### Determination of the biaxial strain in the (10-10) plane yielding a specified volume per atom for Ga2BAs3 (P3m1)

Calculations with PBE+D3 in CP2K were used to find the biaxial strain in the (10-10) plane at which Ga2BAs3 (P3m1) attains a volume per atom of 20.54 Å³, within 0.05 Å³. Runs are restricted to the settings 0, +1.2, +2.4 and +3.6 %.

At 0 %, the first calculation yielded 20.21 Å³. Because stretching a crystal usually gives it more volume, a value that is too low indicates on which side the next setting should lie. Accordingly, +2.4 % was tried, with a result of 20.92 Å³. A straight line through the last two runs reaches the target at about +1.1 %. The nearest available setting, +1.2 %, gave 20.55 Å³. This result is within the tolerance, so the search was concluded.